Among 14 crystals that contain tungsten, we seek one with a density of states near the Fermi level of 0.584 states/eV per atom within 0.030 states/eV per atom. The density of states near the Fermi level is calculated for one candidate at a time with revPBE in SIESTA 5.4.2. For each candidate, the mean nearest-neighbour distance has been determined in earlier calculations. These values are collected below.

```
candidate,structure,mean nearest-neighbour distance (Å)
ZrWN2,R-3m,2.228
WMo2,Fmmm,2.753
NbW2,CdI2 type,2.753
RuW3,Cu3Au type,2.824
Ti2W3,I4/mmm,2.749
RuW3,Pm-3n,2.590
FeNiW4B4,C2/m,2.104
Ti2W2Si3Ge,Pmm2,2.632
W4MoN5,P-6m2,2.196
W3Mo2,I4/mmm,2.760
WSi2,I4/mmm,2.624
CrWO6,P4/mmm,1.854
TiW,Cmmm,2.761
HfWMo2N4,P2/m,2.207
```

The choice of the next candidate is informed by earlier results for crystals that contain tungsten, in which the density of states near the Fermi level tends to be higher where the mean nearest-neighbour distance is larger.

1. The search starts with Ti2W2Si3Ge, which gives 0.420 states/eV per atom.
2. The value lies below the target. The next candidate, TiW, has a larger mean nearest-neighbour distance of 2.761 Å and gives 1.425 states/eV per atom.
3. The result being too high, the search proceeds to WMo2, whose mean nearest-neighbour distance of 2.753 Å is smaller. It returns 0.582 states/eV per atom.

With this result, the desired crystal has been found after three runs in total.